## Finding a desired effective electron mass among crystals that contain antimony

We search 10 crystals that contain antimony for an effective electron mass of 0.371 mₑ. The tolerance is 0.010 mₑ. Candidates are calculated one after the other with HSE06 in VASP. The table lists the band gap of each candidate, taken from earlier calculations.

```
candidate	structure	band gap (eV)
AlIn6Sb7	R3	0.563
ZnSiBiSb	I2_12_12_1	0.407
Al2Ga2Sb3P	Cmm2	0.831
Al3GaSb3P	R3m	1.028
AgSbS2	Pnma	1.962
InAlSb2	P3m1	1.085
Al6SbAs4P	P3m1	1.213
MgGeSb2	I-42d	0.943
ZnAlSbSe	R3m	0.954
ZnCdSn2Sb4	I-4	0.309
```

The choice follows a trend from earlier results for crystals that contain antimony: where the band gap is larger, the effective electron mass is mostly larger.

1. A first calculation, for AlIn6Sb7, gives 0.031 mₑ.
2. Since the value is too low, we try AgSbS2. Its band gap of 1.962 eV is larger. The result is 0.366 mₑ.

This is the crystal sought. In total, two runs were made.